Out of 8 crystals with the rock-salt structure, the goal is one with a lattice parameter a of 6.329 Å, within 0.060 Å. Candidates are calculated one after another with PBEsol+D4 in VASP 6.6.1.

The mean atomic mass of each candidate, known in advance, is listed here.

| candidate | mean atomic mass (u) |
|---|---|
| KBr | 60 |
| MgS | 28 |
| LiH | 4 |
| BaS | 85 |
| LiCl | 21 |
| TlS | 118 |
| KCl | 37 |
| KI | 83 |

What helps in picking candidates is that, for crystals with the rock-salt structure, earlier results mostly pair a higher mean atomic mass with a larger lattice parameter a.

Starting with LiH, the result is 3.947 Å. We are below the target, so I chose BaS, which has a higher mean atomic mass (85 u). The calculation gives 6.328 Å. So this crystal is the one, found after two runs.